The bulk modulus across crystals of space group Pm-3m that contain bromine and the search for a target value

Goal: a bulk modulus of 34.26 GPa, within 2.00 GPa, among 12 crystals of space group Pm-3m that contain bromine. Method: PET-OMAD-S in UPET, applied to one candidate after another. The mean nearest-neighbour distance of every candidate is known from earlier calculations. Here they are.

```
candidate  mean nearest-neighbour distance (Å)
Rb3KBr4                                  3.391
Na4Br3F                                  2.869
CuAg3Br4                                 2.796
Rb3NaBr4                                 3.345
Li3AgBr4                                 2.767
Cs3RbBr4                                 3.558
K4HBr3                                   3.221
NaLi3Br4                                 2.785
Li4BrCl3                                 2.583
Na4I3Br                                  3.153
Cu3AgBr4                                 2.697
Na4IBr3                                  3.036
```

Earlier results for crystals of space group Pm-3m that contain bromine show a trend. Those with a larger mean nearest-neighbour distance mostly have a lower bulk modulus. We use this to guide the choice.

We start with Rb3KBr4. The result is 14.28 GPa. We are below the target. We pick a crystal with a smaller mean nearest-neighbour distance. That is Na4IBr3, with 3.036 Å, and it gives 19.66 GPa. The last result is too low. So the next candidate has a smaller mean nearest-neighbour distance: Li3AgBr4, at 2.767 Å. It gives 35.50 GPa. That crystal meets the target of 34.26 GPa. The search ends after three runs.